Which of 11 crystals of space group Cmm2 has a mean nearest-neighbour distance of 1.953 Å, to within 0.030 Å, is determined by calculating one candidate after another with PET-OMat-S in UPET. The candidates are listed below together with their mean atomic masses, which are known in advance.

| candidate | mean atomic mass (u) |
|---|---|
| Ni3Rh5 | 86.3 |
| MnFe2PdB2 | 49.1 |
| TiNbV2O8 | 30.9 |
| TaAg3Te2S2 | 103.0 |
| Fe8Co5Pd3 | 66.3 |
| TiTa2NbO8 | 52.6 |
| Ni5Ir3 | 108.8 |
| HfTi2MoO8 | 41.5 |
| In8Te6SeS | 112.2 |
| Nb2RuWO8 | 49.9 |
| WSiGe2O8 | 40.4 |

Earlier results for crystals of space group Cmm2 show that those with a higher mean atomic mass mostly have a larger mean nearest-neighbour distance. This was used to guide the choice of candidates. The calculation for MnFe2PdB2, chosen as the first candidate, gives 2.192 Å. As the value exceeds the target, a candidate with a lower mean atomic mass is chosen, namely WSiGe2O8 (40.4 u), which yields 1.866 Å. Based on a straight line through the last two values, the target lies at a mean atomic mass of approximately 42.7 u. The closest candidate not yet calculated is HfTi2MoO8, at 41.5 u, and its result is 1.983 Å. As this value lies within the tolerance of the target, the search among the crystals was concluded with this candidate.